Which of 11 crystals with the wurtzite structure has a lattice parameter a of 4.615 Å, within 0.050 Å? To find out, we run SCAN+rVV10 calculations in VASP, one candidate per run.

Already known for each candidate is its mean atomic mass, shown below.

| candidate | mean atomic mass (u) |
|---|---|
| InAs | 95 |
| ZnO | 41 |
| CdSe | 96 |
| GaN | 42 |
| MnO | 35 |
| HgSe | 140 |
| CdO | 64 |
| AsS | 53 |
| HgTe | 164 |
| HgS | 116 |
| CdTe | 120 |

Going by earlier results for crystals with the wurtzite structure, those whose mean atomic mass is higher mostly have a lattice parameter a that is larger. That steers the next pick. We start with CdSe, whose lattice parameter a comes out as 4.314 Å. Below the target. Next is CdTe, whose mean atomic mass is higher at 120 u, giving 4.577 Å. This is the crystal that meets 4.615 Å, and we stop.